Target strain normal to the plane of SrVO3 (cubic perovskite): determination of the biaxial strain in the (001) plane

The biaxial strain in the (001) plane is sought at which SrVO3 (cubic perovskite) has a strain normal to the plane of -0.706 % within 0.080 %. Each run is an r2SCAN+rVV10 calculation in the unnamed code. Settings other than -1, -0.5, +0.5 and +1 % are not available.

A first run at +0.5 % yields -0.418 %. The current value is too high. It is known that a crystal that is stretched in a plane usually gets thinner across it, so the search moves to +1 % and obtains -0.760 %.

The result is within the tolerance, so the search stops here, after two runs. Interpolation between the runs puts exactly -0.706 % at about +0.921 %.